I searched for the biaxial strain in the (110) plane at which the mean nearest-neighbour distance of Cu3N (ReO3 type) comes to 1.897 Å, with a tolerance of 0.001 Å, running r2SCAN in the unnamed code. Keep in mind that I can only compute at -1.6, -0.8, 0, +0.8 and +1.6 %.

First I tried 0 %. That gives 1.893 Å. The current value is too low. I went to +1.6 % because stretching a crystal usually moves its atoms apart, and that run returned 1.900 Å. A linear estimate from the last two runs gives roughly +0.91 %, so the next run was at +0.8 %, the closest I can do, with 1.897 Å. That is within the tolerance, so I stopped there.

To sum up, here is each run in the sequence I carried them out:

<table>
<tr><th>strain (%)</th><th>mean nearest-neighbour distance (Å)</th></tr>
<tr><td>0</td><td>1.893</td></tr>
<tr><td>1.6</td><td>1.900</td></tr>
<tr><td>0.8</td><td>1.897</td></tr>
</table>